### Density across crystals of two elements and the search for a target value

We want to find, among 11 crystals of two elements, one with a density of 4.88 g/cm³, give or take 0.20 g/cm³. I calculate the density with PBEsol+D3(BJ) in VASP 6.6.1 for one candidate after the other. The mean atomic mass of each candidate is already known and is listed below.

```
candidate,mean atomic mass (u)
Si3N4 (P-43m),20.04
BiTe (R-3m),168.29
CoO (R-3m),37.47
BaS (rock salt),84.70
WC (rock salt),97.93
GaAs (zinc blende),72.32
HgTe (rock salt),164.09
NbTe (WC type),110.25
GdO (zinc blende),86.62
ZnCu (CsCl type),64.46
GaAg3 (Cu3Au type),98.33
```

In earlier results for crystals of two elements, the ones with a higher mean atomic mass were mostly also the ones with a higher density, and that guided the order of the search.

The first candidate was BiTe, with a density of 9.27 g/cm³. The value is too high, so the next choice was NbTe, whose mean atomic mass is lower at 110.25 u. It came out at 9.09 g/cm³. That is too high, so the next candidate has a lower mean atomic mass: ZnCu, with 64.46 u. It gave 9.04 g/cm³. The result lies above the target. The next candidate was Si3N4, with a lower mean atomic mass of 20.04 u, and it gave 3.42 g/cm³. A straight line through the last two results puts the target at a mean atomic mass of about 31.58 u. Of the candidates left, CoO comes nearest, at 37.47 u, and it gave 6.47 g/cm³. After five runs, the search has come up empty. Going by the results so far and the rule we used to steer it, the crystal we want should have a mean atomic mass between 20.04 u and 37.47 u, but none of the remaining candidates falls in that range. The closest we got was Si3N4, at 3.42 g/cm³.